Using the unnamed code and PBEsol, we sought the pressure at which the volume per atom of TiN (rock salt) comes to 9.33 Å³, with a tolerance of 0.01 Å³. The possible settings are -2, -1, 0 and 0.7 GPa, and no others.

The run at 0 GPa comes first and gives 9.29 Å³. The value so far is too low. Since pressure lowers the volume per atom, the next setting is −2 GPa, which gives 9.35 Å³. From a straight line through the last two runs, the estimate is −1.33 GPa. The run at −1 GPa, nearest to it, gives 9.32 Å³. That matches 9.33 Å³ within tolerance, so the search stops here, after three runs.